Determination of the biaxial strain in the (0001) plane at which BN (P6_3/mmc) attains a specified minimum direct gap

Calculations with rev-vdW-DF2, carried out in Quantum ESPRESSO 7.5, were used to determine the biaxial strain in the (0001) plane at which the minimum direct gap of BN (P6_3/mmc) equals 3.44 eV within 0.02 eV. Results exist for the settings -1.5, 0, +1.5 and +3 % only. Intermediate settings were not computed.

The run at 0 %, the first of the series, gives 3.56 eV. Being too high, the result calls for a second run. With no direction known from one run, +3 % is chosen, giving 3.32 eV.

A linear estimate from the last two results places the target near +1.5 %. The closest setting, +1.5 %, gives 3.44 eV. The search therefore ends, having required three runs in total.